To find which of 12 crystals that contain zinc came to a mean nearest-neighbour distance of 2.1374 Å, within 0.0200 Å, candidates were calculated singly in SIESTA with WC.

Below, the already known mean atomic mass is listed for every candidate.

```
candidate   structure  mean atomic mass (u)
CaZnSO           Pmm2                 38.38
Y3ZnTlP4        P-43m                 73.37
BaSrZn2O4        Amm2                 52.46
ZnIn2O4        spinel                 51.29
Mg2ZnCdO4         R3m                 36.30
ZnHg3Se4         P3m1                122.88
ScZnInO4          R3m                 41.31
Zn3Al      Cu3Au type                 55.78
Zn3CdO4          Amm2                 46.57
ZnS          P4_2/mnm                 48.72
ZnPd           P4/mmm                 85.90
ZnAlSbSe          R3m                 73.27
```

Earlier results for crystals that contain zinc showed that those with a higher mean atomic mass mostly had a larger mean nearest-neighbour distance, and this guided the choice of candidates.

The calculation for CaZnSO, the starting candidate, gave 2.2683 Å. To bring the value down, Mg2ZnCdO4 was calculated next, its mean atomic mass being 36.30 u and thus lower. The result was 2.1561 Å. As this crystal met the target of 2.1374 Å, it was taken as the result of the search.